A crystal with a set minimum direct gap among crystals of three elements

13 crystals of three elements are candidates. Target minimum direct gap: 1.74 eV, within 0.09 eV. Each is calculated in turn with WC in FLEUR MaX-R8.1. Geometries come from an earlier relaxation with PBE. Mean atomic mass is known for all candidates and listed here:

| candidate | mean atomic mass (u) |
|---|---|
| TaO2F (P4_2/mmc) | 58.0 |
| Ge2PbTe3 (P-3m1) | 122.5 |
| Ba2PbO4 (I4/mmm) | 78.0 |
| GaBiO3 (P6_3/mmc) | 65.3 |
| Al3AsP2 (I-4m2) | 36.3 |
| K4SnS4 (P-43m) | 44.8 |
| ZnGeN2 (R-3m) | 41.5 |
| Mg3ZnO4 (Pm-3m) | 25.3 |
| Tl2HCl (P4/mbm) | 111.3 |
| SrMg2Sb2 (P-3m1) | 76.0 |
| NbBiO4 (Cmmm) | 61.0 |
| CaZnF4 (P4/mmm) | 30.2 |
| Ba2ZrO4 (I4/mmm) | 61.4 |

Among crystals of three elements, a higher mean atomic mass has mostly gone with a smaller minimum direct gap in earlier results. The choice follows this.

Beginning with Ba2PbO4, the result is 1.57 eV.

That is too low, so the next candidate has a lower mean atomic mass: GaBiO3, with 65.3 u. It gives 1.69 eV.

This crystal meets the target of 1.74 eV within tolerance. Search ends.